The aim is to find, among 11 sheets that contain selenium, one with an electron affinity of 3.677 eV, to within 0.060 eV. Candidates are calculated one after another with r2SCAN, using VASP 6.6.1.

The table below collects the band gap for every candidate, as found in earlier calculations.

\begin{tabular}{lr}
\hline
candidate & band gap (eV) \\
\hline
SnAsSe & 2.0 \\
W2MoTe4Se2 & 1.2 \\
Ga2InSe2S & 2.3 \\
In2Sb4Te3Se6 & 0.4 \\
GeAsSe & 2.2 \\
Nb2WSe6 & 0.2 \\
GaIn5Te3Se3 & 1.8 \\
Pt2SnSe4S2 & 1.9 \\
PbAsSe & 1.0 \\
Bi2Se3 & 1.2 \\
Tl2Se & 1.5 \\
\hline
\end{tabular}

In previous results for sheets that contain selenium, the electron affinity is mostly smaller when the band gap is larger. That trend guides which candidate to try. Candidate 1 is Nb2WSe6. The calculation gives 5.412 eV. Too high, so a larger band gap is wanted next. GaIn5Te3Se3, with 1.8 eV, gives 4.017 eV. The linear estimate from the last two results is a band gap of about 2.2 eV. The closest remaining candidate is GeAsSe (2.2 eV). It gives 3.709 eV. So this crystal meets the target 3.677 eV, and no further candidates need to be checked.